We screened 12 crystals that contain gallium for a minimum direct gap of 3.20 eV, within 0.06 eV, by calculating one candidate at a time with LDA in GPAW.

Prior calculations supplied the volume per atom for the candidates, which is tabulated as follows.

```json
[
  {"candidate": "LiGaO2 (Pna2_1)", "volume per atom (Å³)": 10.757},
  {"candidate": "AlGa2SbAs2 (Imm2)", "volume per atom (Å³)": 24.149},
  {"candidate": "GaAlAs2 (I-42d)", "volume per atom (Å³)": 22.363},
  {"candidate": "Al2GaAs2P (I-4m2)", "volume per atom (Å³)": 21.568},
  {"candidate": "AlGa2InAs4 (P-4m2)", "volume per atom (Å³)": 23.506},
  {"candidate": "Mg2GaAgS4 (I-42m)", "volume per atom (Å³)": 21.170},
  {"candidate": "Ga2BP3 (I-4m2)", "volume per atom (Å³)": 16.909},
  {"candidate": "Ga3As2P (P6_3mc)", "volume per atom (Å³)": 21.533},
  {"candidate": "LiGaTe2 (I-42d)", "volume per atom (Å³)": 28.190},
  {"candidate": "Ga3As2P (I-4m2)", "volume per atom (Å³)": 21.547},
  {"candidate": "GaN (zinc blende)", "volume per atom (Å³)": 11.513},
  {"candidate": "GaBiSeO6 (P312)", "volume per atom (Å³)": 11.804}
]
```

Candidates were chosen according to earlier findings for crystals that contain gallium, in which a larger volume per atom mostly accompanied a smaller minimum direct gap. We began with Ga3As2P (I-4m2), which gave 0.85 eV. The value lay below the target, and the search moved to a smaller volume per atom. The candidate GaN, with a volume per atom of 11.513 Å³, gave 1.84 eV. Since the value fell short of the target, the next candidate was chosen with a smaller volume per atom. The calculation for LiGaO2 (10.757 Å³) yielded 3.19 eV. The search among crystals ended here, as this candidate matched the target within the tolerance.